We calculate the volume per atom of GaP (zinc blende) with MACE-MPA-0 in MACE at several values of the biaxial strain in the (001) plane until it equals 21.027 Å³ within 0.030 Å³. Only the settings -1.5, -0.75, 0, +0.75 and +1.5 % are available for runs.

At +1.5 %: 21.181 Å³. Because stretching a crystal usually gives it more volume, a value that is too high calls for +0.75 %. Result: 21.035 Å³. The result is close enough to 21.027 Å³, so the search is complete after two runs.